Among 9 crystals that contain arsenic, we look for one with a minimum direct gap of 0.595 eV, to within 0.040 eV. Candidates are calculated one after another with LDA (VWN) in FLEUR. The geometries come from an earlier relaxation with PBEsol. The table below gives the known mean atomic mass of each candidate.

| candidate | structure | mean atomic mass (u) |
|---|---|---|
| Al2InAs2P | P3m1 | 58.3 |
| Al2GaAs3 | P3m1 | 58.1 |
| GaAlAs2 | P3m1 | 61.6 |
| Al2InSb2As | I-4m2 | 81.2 |
| LiAsF6 | R-3 | 24.5 |
| BaCd2As2 | P-3m1 | 102.4 |
| Al3Sb2As | I-4m2 | 66.6 |
| AlGaAsP | R3m | 50.7 |
| Al4AsP3 | Amm2 | 34.5 |

Earlier results for crystals that contain arsenic show that those with a higher mean atomic mass mostly have a smaller minimum direct gap. This guides the choice of the next candidate.

For Al2InAs2P, the first candidate, the calculated minimum direct gap is 0.798 eV. Too high, so a higher mean atomic mass is chosen: GaAlAs2, at 61.6 u. Result: 0.581 eV. This crystal meets the target 0.595 eV within the tolerance, so it is the one sought. The search ends after two runs.